The aim is to find the strain along [100] under uniaxial stress at which NbW6 (Fmmm) attains a mean nearest-neighbour distance of 2.7373 Å (tolerance 0.0005 Å). Calculations with PET-MAD-S 1.6 in UPET are used to answer this. The runs were restricted to -3, -2, -1 and 0 %, and no other settings can be evaluated.

The first run, at 0 %, gives 2.7416 Å. At this stage the result is too high. It is known that stretching a crystal usually moves its atoms apart. The search therefore moves to -1 %, where the value is 2.7376 Å. The target is thereby reached within the tolerance, which ends the search after a total of two runs.